Goal: a maximum zone-centre phonon frequency without LO shift of 862 cm⁻¹, within 30 cm⁻¹, among 14 crystals that contain lithium. Candidates are calculated singly with PET-OMAD-S in UPET 0.3.1. The volume per atom of every candidate is already known from earlier calculations. The table lists these values.

<table>
<tr><th>candidate</th><th>structure</th><th>volume per atom (Å³)</th></tr>
<tr><td>Li3W4O12</td><td>Im-3m</td><td>12.00</td></tr>
<tr><td>Li4AsI</td><td>I4/mmm</td><td>21.92</td></tr>
<tr><td>LiZnPt6</td><td>P4/mmm</td><td>14.24</td></tr>
<tr><td>LiC6</td><td>P6/mmm</td><td>8.44</td></tr>
<tr><td>LiIn2AgTe4</td><td>I-4</td><td>32.69</td></tr>
<tr><td>LiSbTe2</td><td>R-3m</td><td>27.31</td></tr>
<tr><td>Li2InAg</td><td>F-43m</td><td>17.05</td></tr>
<tr><td>LiInGe</td><td>half-Heusler</td><td>20.75</td></tr>
<tr><td>Li3GaPbTe4</td><td>P-43m</td><td>30.70</td></tr>
<tr><td>LiTaSe3</td><td>R-3c</td><td>21.90</td></tr>
<tr><td>Li3PO4</td><td>Pnma</td><td>9.84</td></tr>
<tr><td>Li2HfMoO6</td><td>C2</td><td>12.05</td></tr>
<tr><td>Li3MgAl4</td><td>P-4m2</td><td>16.69</td></tr>
<tr><td>LiGaO2</td><td>R-3m</td><td>8.84</td></tr>
</table>

For crystals that contain lithium, earlier results link volume per atom and maximum zone-centre phonon frequency without LO shift: where the volume per atom is larger, the maximum zone-centre phonon frequency without LO shift is mostly lower. This trend guides the choice.

The calculation for LiInGe, the first candidate, gives 258 cm⁻¹.

Too low, so we move to a smaller volume per atom. For LiC6, with 8.44 Å³, the result is 1399 cm⁻¹.

Joining the last two results by a straight line gives a volume per atom of about 14.23 Å³. Among those left, LiZnPt6, at 14.24 Å³, is nearest. Its result is 372 cm⁻¹.

Linear estimate for the volume per atom: about 11.47 Å³. The nearest remaining candidate, Li3W4O12 at 12.00 Å³, gives 880 cm⁻¹.

This is the crystal sought. It was found after four runs.